## Identifying one of the crystals that contain lead with a specified band gap

Of 13 crystals that contain lead, the one whose band gap equals 1.66 eV to within 0.10 eV is to be identified. Calculations are done singly, with PBE using VASP 6.6.1.

For each candidate, the formation energy is available from earlier work and is summarised here.

```
candidate    structure  formation energy (eV/atom)
ScTaPb2O6        Fm-3m                      −2.363
Ba2Hf3PbO9      P4/mmm                      −3.106
Zn2Pb3Se2S3        R3m                      −0.464
HgPb2S3           Immm                      −0.328
HfTi2Pb3O9        Cmmm                      −2.384
NbGaPb2O6       P4/mmm                      −1.855
CsPbF3            Amm2                      −2.534
GeSnPb14          Amm2                       0.240
Au4PbBi          F-43m                      −0.074
Ba3Ge2Pb7         C2/m                      −0.345
CuPbP2           I-42d                       0.143
Ta2SiPb         Pmn2_1                       0.379
MnCoNiPb         F-43m                       0.209
```

Previous results for crystals that contain lead point to an opposing tendency, namely that a higher formation energy mostly accompanies a smaller band gap. This informs the choice.

1. First, Ba2Hf3PbO9 was calculated, giving 3.38 eV.
2. As the value is too high, the search moved to a higher formation energy, choosing NbGaPb2O6 (−1.855 eV/atom). The calculation gave 1.29 eV.
3. The straight line through the two latest results met the target at a formation energy of about −2.076 eV/atom, and ScTaPb2O6, at −2.363 eV/atom, was the nearest candidate left. It gave 2.59 eV.

The search ends here without a match. On the results so far and the rule that guided the search, the wanted crystal should have a formation energy between −2.363 eV/atom and −1.855 eV/atom, yet none of the untried candidates falls in that range. The closest result was that of NbGaPb2O6, at 1.29 eV.